### Searching crystals that contain cobalt for a chosen net spin moment per atom

The search is for one of 11 crystals that contain cobalt with a net spin moment per atom of 1.24 μB, give or take 0.05 μB. Each candidate is calculated in turn with optB88-vdW in VASP. Earlier calculations already give the volume per atom of each candidate, as listed below.

```json
[
  {"candidate": "MnInFeCo (F-43m)", "volume per atom (Å³)": 13.468},
  {"candidate": "AlFeCo2 (Heusler)", "volume per atom (Å³)": 11.463},
  {"candidate": "MnFeCoGe (F-43m)", "volume per atom (Å³)": 11.537},
  {"candidate": "FeCo (R-3m)", "volume per atom (Å³)": 11.232},
  {"candidate": "MnGaFeCo (F-43m)", "volume per atom (Å³)": 11.487},
  {"candidate": "AlCo3 (Cu3Au type)", "volume per atom (Å³)": 11.306},
  {"candidate": "Ti2Co3Pt3 (R-3m)", "volume per atom (Å³)": 13.682},
  {"candidate": "KMg9Co2 (P6/mmm)", "volume per atom (Å³)": 23.582},
  {"candidate": "Co3Pb2S2 (R-3m)", "volume per atom (Å³)": 16.937},
  {"candidate": "CoMo (CsCl type)", "volume per atom (Å³)": 13.432},
  {"candidate": "Co3W (Cu3Au type)", "volume per atom (Å³)": 11.556}
]
```

For crystals that contain cobalt, earlier results show that volume per atom and net spin moment per atom tend to move in opposite directions: a larger volume per atom mostly means a smaller net spin moment per atom. We use this to pick the next candidate.

1. First up is MnGaFeCo, and its net spin moment per atom is 0.76 μB.
2. That falls short of the target, which points to a smaller volume per atom. The choice is FeCo, with a volume per atom of 11.232 Å³, and it comes out at 2.03 μB.
3. That is too high, so the next pick has a larger volume per atom: AlFeCo2, at 11.463 Å³. It gives 1.23 μB.

This crystal fits the target of 1.24 μB, and the search ends here.